Using the unnamed code with rVV10, we determine the pressure at which the band gap of H4SeC7 (Pbca) comes to 1.98 eV, allowing a tolerance of 0.02 eV. Runs are limited to 0, 1, 2 and 4 GPa, and no intermediate settings are available.

The first run, at 1 GPa, gives 2.26 eV. As the result is too high and the direction of change is not yet known, a second calculation follows at 2 GPa. It yields 2.15 eV. A straight line through the last two runs reaches the target at about 3.5 GPa. The nearest available setting is 4 GPa, which gives 1.99 eV. The target value is thus reached within the tolerance, and the search ends at this point.